In this example we search 11 crystals of the CdI2 type for a Fermi velocity of 1.6 ×10⁵ m/s, allowing 0.1 ×10⁵ m/s, and we calculate the Fermi velocity of one candidate at a time with LDA in VASP. The crystal structures used here had been relaxed beforehand with PBE+D3(BJ).

The mean atomic mass of each candidate is known beforehand and is listed below.

| candidate | mean atomic mass (u) |
|---|---|
| VTe2 | 102.05 |
| VS2 | 38.35 |
| VO2 | 27.65 |
| PdS2 | 56.85 |
| TiSe2 | 68.60 |
| ZrTe2 | 115.47 |
| TiS2 | 37.33 |
| CoO2 | 30.31 |
| TiTe2 | 101.02 |
| PtSe2 | 117.67 |
| VSe2 | 69.63 |

Our choice is guided by earlier results for crystals of the CdI2 type, in which a higher mean atomic mass mostly went along with a higher Fermi velocity.

1. For the first candidate, PtSe2, the Fermi velocity comes to 4.8 ×10⁵ m/s.
2. Since the result is too high, CoO2 comes next. Its mean atomic mass of 30.31 u is lower. The calculation gives 1.6 ×10⁵ m/s.

The calculation for CoO2 gives 1.6 ×10⁵ m/s, which meets the target, so the search ends after two runs.